For HfS2 (CdI2 type), we search for the number of layers that gives a band gap of 2.77 eV, with a tolerance of 0.01 eV. The calculations use PBE0@PBE in GPAW 26.7.0. The geometries come from an earlier relaxation with r2SCAN+D3(BJ). You can pick from 1, 2, 3 and 4 layers, and no other settings are possible for the runs.

At 2 layers, our first calculation gives 2.82 eV. We are above the target and do not yet know which way to go, so we also run at 3 layers. That gives 2.79 eV.

The last step went the right way but not far enough, so we go further, to 4 layers. That gives 2.77 eV. This is within the tolerance of the target, so the search stops here.